Biaxial strain in the (0001) plane as a means of setting the mean nearest-neighbour distance of Mg3Hg2SeS4 (R3m)

At which biaxial strain in the (0001) plane does the mean nearest-neighbour distance of Mg3Hg2SeS4 (R3m) come to 2.5418 Å, within 0.0010 Å? This question is addressed by PW91 calculations performed with SIESTA. The search is restricted to the discrete settings -2, -1, 0, +1 and +2 %.

The first calculation, at 0 %, gives 2.5275 Å.

The result to date is too low. It is established that stretching a crystal usually moves its atoms apart, so the search continues with +2 %, for which a value of 2.5413 Å is obtained. This value meets the target within the tolerance, and no further calculations are required.